# Finding the biaxial strain in the (010) plane that gives TiSi (Cmmm) a desired volume per atom

At which biaxial strain in the (010) plane does the volume per atom of TiSi (Cmmm) come to 14.74 Å³, within a tolerance of 0.01 Å³? To answer this, a series of PBE calculations was run in CP2K. Calculations are available only at -1, -0.5, 0, +0.5 and +1 %, so the answer can be given only in terms of these settings.

The first setting tried is 0 %, which gives 14.70 Å³. The value obtained so far is too low, and since stretching a crystal usually gives it more volume, the next run was placed at +1 %, which gave 14.77 Å³. Drawing a straight line through the two most recent runs places the target at roughly +0.57 %, so the next run is made at the nearest available setting, +0.5 %, and gives 14.74 Å³. With this value inside the tolerance, the search is complete, having taken three runs in total.

Taken together, the runs of this section appear in the following table in chronological order.

| strain (%) | volume per atom (Å³) |
|---|---|
| 0 | 14.70 |
| 1 | 14.77 |
| 0.5 | 14.74 |